Which of 8 crystals of space group R3m that contain carbon has a lattice parameter a of 3.087 Å, within 0.040 Å? We calculated the lattice parameter a with PBE+D3(BJ) in CP2K, one candidate at a time. For each candidate, the table gives the known mean atomic mass.

```
candidate	mean atomic mass (u)
SiC	20.0
GeSnCO	54.8
GeSnCS	58.9
GeSnPbC	102.6
Si3C	24.1
Si5C3	22.1
Si2GeC	35.2
GeSnSeC	70.6
```

Among crystals of space group R3m that contain carbon, a higher mean atomic mass mostly goes with a larger lattice parameter a, according to earlier results. This trend guided the search.

We began with GeSnSeC, which gives 4.172 Å. To lower the result, we chose SiC, whose mean atomic mass is lower (20.0 u). This gives 3.070 Å. Its value matches 3.087 Å within the tolerance, so this crystal is the one we looked for.